Question for this entry: at which strain along [0001] under uniaxial stress does the mean nearest-neighbour distance of In2SbAs (P3m1) come to 2.709 Å (within 0.002 Å)? I answer it with PBE runs in GPAW. My runs have to be done at one of -3, -1.5, 0, +1.5 and +3 %.

The first run, at −3 %, gives 2.705 Å. The current value is too low, and stretching a crystal usually moves its atoms apart. That points me to 0 %, which came out at 2.725 Å. I picked −1.5 %, between −3 % and 0 %, because the target lies between their results. It gives 2.715 Å. I have to stop without a match. The target of 2.709 Å falls between the results for −3 % and −1.5 %, and no setting lies between those two. Neither result is close enough. −3 % comes nearest, at 2.705 Å. Interpolating linearly, the target would be reached at about −2.4 %.